### Search over biaxial strain in its plane for a target maximum zone-centre phonon frequency without LO shift in HfBiCl (single layer)

At which biaxial strain in its plane does the maximum zone-centre phonon frequency without LO shift of HfBiCl (single layer) come to 261.9 cm⁻¹, within 0.8 cm⁻¹? Calculations with PBE in CP2K are used to answer this. Runs are possible at 0, +1, +2 and +3 % only, so the answer has to be one of these settings.

The search begins at 0 %, with a result of 278.1 cm⁻¹.

Starting at the edge of the range produced a result that was too high. The search therefore continues on the one remaining side with +1 %, for which the calculation gives 273.2 cm⁻¹.

Drawing a straight line through the last two results puts the target at about +3.3 %. Of the available settings, +3 % is nearest, and it gives 261.6 cm⁻¹.

With this value inside the tolerance, the search stops after three runs.

The complete set of runs, in the order in which they were made, is given in the table below.

\begin{tabular}{lr}
\hline
strain (\%) & max. phonon at Γ, no LO shift (cm⁻¹) \\
\hline
0 & 278.1 \\
1 & 273.2 \\
3 & 261.6 \\
\hline
\end{tabular}